Selecting from crystals that contain sulfur a crystal of given minimum direct gap

Among 12 crystals that contain sulfur, we look for one whose minimum direct gap comes to 0.59 eV within 0.03 eV, calculating the minimum direct gap with LDA (VWN) in FLEUR MaX-R8.1 for one candidate after another. The crystal structures used here had been relaxed beforehand with rev-vdW-DF2. For guidance we have the mean atomic mass of each candidate, which is known in advance and given in the following table.

| candidate | structure | mean atomic mass (u) |
|---|---|---|
| W3MoSe6S2 | P3m1 | 98.8 |
| Pb2SeS | R-3m | 131.4 |
| WMoTe2SeS | P3m1 | 107.7 |
| BePbSeS | P3m1 | 81.8 |
| CdSnS2 | R3m | 73.8 |
| Mo4Te5SeS2 | Pm | 97.1 |
| ZrSnS4 | P-3m1 | 56.4 |
| Sn4SeS3 | Pm | 81.2 |
| Pb2SeS | Pmn2_1 | 131.4 |
| GeS | R3m | 52.3 |
| PbS | P6_3mc | 119.6 |
| Pb4SeS3 | P4/mmm | 125.5 |

Earlier results for crystals that contain sulfur show that those with a higher mean atomic mass mostly have a smaller minimum direct gap. This guides the choice among the candidates.

The search starts with W3MoSe6S2, and the result is 0.63 eV.

As the last result is too high, we move to WMoTe2SeS, whose mean atomic mass is higher at 107.7 u, and obtain 0.84 eV.

That WMoTe2SeS moves the result away from the target runs against the rule of thumb and indicates that more than the mean atomic mass is involved. The search continues from here. Being too high, this points towards a higher mean atomic mass. The candidate Pb2SeS (R-3m), with a mean atomic mass of 131.4 u, gives 0.27 eV.

Joining the last two results by a straight line suggests a mean atomic mass of about 118.1 u for the target. Among the crystals not yet calculated, PbS, with 119.6 u, lies nearest, and its result is 0.60 eV.

That agrees with 0.59 eV within the tolerance, so this crystal is the one we were looking for.